## Mean nearest-neighbour distance of Si8GeSn (R3m) as a function of biaxial strain in the (0001) plane

Which biaxial strain in the (0001) plane brings the mean nearest-neighbour distance of Si8GeSn (R3m) to 2.3725 Å? We accept results within 0.0006 Å. Each run is done with VASP 6.6.1 at the PBEsol level. Runs can be done at -0.75, 0, +0.75 and +1.5 % and nowhere else. Any answer has to come from one of these settings.

Starting point: 0 %. This gives 2.3778 Å.

The search stands at a value that is too high. It is known that stretching a crystal usually moves its atoms apart. Following that, the next setting is −0.75 %. It gives 2.3729 Å. The result falls within the tolerance. The search is done, with two runs in total.